The question here concerns Ti3Mo2C2N3 (R3m): for what pressure is its lattice parameter a equal to 2.996 Å, within 0.002 Å? I address it with r2SCAN, as implemented in VASP. Calculations are available only at the following settings: 0, 4, 8, 12 and 16 GPa.

The run at 12 GPa, with which I began, gives 2.984 Å. The value so far is too low. Since pressure usually shortens the lattice parameters, I move to 4 GPa, which gives 3.008 Å. From the last two runs, a linear estimate puts the target at roughly 8.0 GPa. At 8 GPa, the nearest available setting, the result is 2.996 Å. With this result inside the tolerance, no further runs are needed. The search took three runs.